## Looking through films that contain arsenic for a wanted electron affinity

Aim: among 12 films that contain arsenic, find one with an electron affinity of 4.941 eV (tolerance 0.050 eV). Each candidate is calculated in turn with PBE, using the unnamed code.

Previously calculated band gap per candidate:

| candidate | crystal structure | film | band gap (eV) |
|---|---|---|---|
| GaInAsN(11-20) | R3m | 5.7 Å | 0.3 |
| AlInSbAs(11-20) | P3m1 | 8.6 Å | 1.1 |
| Ga5As2P3(11-20) | R3m | 5.9 Å | 0.4 |
| GaAs(110) | zinc blende | 16.3 Å | 0.7 |
| In2AsP(11-20) | R3m | 4.3 Å | 1.7 |
| Al3In3Sb2AsP3(10-10) | P31m | 12.6 Å | 0.7 |
| Al4BiSbAs2(11-20) | R3m | 8.5 Å | 0.8 |
| Al2InAs3(010) | Imm2 | 6.2 Å | 0.2 |
| Ca4LiGaAs4(010) | Cm | 8.5 Å | 0.5 |
| AlGa2AsP2(11-20) | P3m1 | 5.9 Å | 0.5 |
| Ga5As4P(11-20) | R3m | 8.1 Å | 1.1 |
| AlAs(10-10) | wurtzite | 10.4 Å | 1.6 |

Past results for films that contain arsenic: where the band gap is larger, the electron affinity is mostly smaller. Choosing candidates on that basis.

1. The first crystal calculated is Ga5As2P3(11-20), giving 4.799 eV.
2. Result below target. Next candidate GaInAsN(11-20), whose band gap of 0.3 eV is smaller. It gives 4.692 eV.
3. The result for GaInAsN(11-20) moved away from the target, against the rule of thumb, so band gap is not all that counts. Carrying on. Result below target. Next candidate Al2InAs3(010), whose band gap of 0.2 eV is smaller. It gives 4.934 eV.

This is the crystal sought (target 4.941 eV). Search stopped after three runs.